Selecting a crystal from crystals that contain strontium by its electronic permittivity

In this protocol the electronic permittivity of 13 crystals that contain strontium is calculated one crystal after the other with PBE in VASP until one of them reaches 2.222 within 0.100.

The following table lists the band gap of each candidate, as known from earlier calculations.

```
candidate,structure,band gap (eV)
Sr2TiSnO6,Fm-3m,3.0
Sr2P2CCl2,C2/m,1.6
SrReH9,P6_3/mmc,3.7
BaSrHfTiO6,F-43m,2.4
SrCl2,rutile,5.3
SrTi2SnO6,P4mm,1.2
SrZrO3,I4/mcm,3.6
SrTiSnPbO6,F-43m,2.9
SrCN2,R-3m,3.2
Sr3CaF8,Pm-3m,6.7
Sr2ZrHfO6,Amm2,3.6
SrPbS2O6,Pm,3.7
BaSrO2,P4/mmm,2.3
```

For crystals that contain strontium, earlier results indicate that a larger band gap mostly comes with a lower electronic permittivity, so the next candidate is picked accordingly.

As the first candidate we take BaSrO2. Its electronic permittivity comes out at 4.054.

This is too high, so the next candidate should have a larger band gap. We choose SrCl2, whose band gap is 5.3 eV, and obtain 2.547.

Since the result lies above the target, we turn to a crystal with a larger band gap, namely Sr3CaF8 at 6.7 eV. It gives 2.228.

That agrees with the target of 2.222 closely enough, so this is the crystal in question, and the search stops.